## Searching over the biaxial strain in the (110) plane for a chosen strain normal to the plane of WSnO4 (P4/mmm)

The question is at which biaxial strain in the (110) plane the strain normal to the plane of WSnO4 (P4/mmm) reaches 0.99 %, within 0.08 %. I answered it with calculations using PBE in VASP 6.6.1. Runs were only possible at -2.4, -1.2, +1.2 and +2.4 %, so the answer is limited to those points.

The first run, at -1.2 %, gives 0.45 %. The value so far is too low. Since a crystal that is stretched in a plane usually gets thinner across it, the next setting to try is -2.4 %, which gave 0.96 %. Done: -2.4 % gives 0.96 %, close enough to 0.99 %, after two runs.